Which of 9 crystals that contain manganese has a maximum atomic spin moment of 3.24 μB, within 0.10 μB? The maximum atomic spin moment is calculated with LDA in SIESTA 5.4.2, one candidate at a time.

The table below lists the volume per atom for each candidate, taken from earlier calculations.

| candidate | volume per atom (Å³) |
|---|---|
| MnSi (zinc blende) | 17.924 |
| MnNi2Sn (Heusler) | 12.752 |
| MnCoPd2 (C2/m) | 12.895 |
| MnGaSe2I (P2/m) | 24.421 |
| MnCr3Se4 (P2/m) | 16.535 |
| Mn2TlS2 (I4/mmm) | 16.791 |
| MnAlRu2 (Heusler) | 12.610 |
| Li2MnSnS4 (I-42m) | 20.465 |
| Mn3Ge (Cu3Au type) | 11.313 |

Previous calculations on crystals that contain manganese show a tendency for the maximum atomic spin moment to be larger when the volume per atom is larger, and this informs the selection.

The calculation for MnCr3Se4, the first candidate, gives a maximum atomic spin moment of 3.54 μB. The value lies above the target. The next candidate has a smaller volume per atom: MnCoPd2, at 12.895 Å³, which gives 3.33 μB. With the target at 3.24 μB, this result is close enough, and the search concludes with this crystal.